LuAl2BiO6 (P4/mmm): the pressure required for a given volume per atom

Calculations with PBE in VASP were used to find the pressure at which LuAl2BiO6 (P4/mmm) has a volume per atom of 10.43 Å³, within 0.02 Å³. The settings at which runs are possible are limited to 0, 2.5, 5, 7.5 and 10 GPa.

The search was started at 10 GPa, where 9.96 Å³ was obtained.

So far the value is too low. The next setting, 7.5 GPa, was picked on the side indicated by the fact that pressure lowers the volume per atom, and it gave 10.07 Å³.

From a straight line through the last two runs, the target is expected at about -0.7 GPa. The closest available setting is 0 GPa, and it gave 10.43 Å³.

This lies within the tolerance, and the search was stopped after three runs.

A complete list of the runs is given below, in chronological order.

| pressure (GPa) | volume per atom (Å³) |
|---|---|
| 10 | 9.96 |
| 7.5 | 10.07 |
| 0 | 10.43 |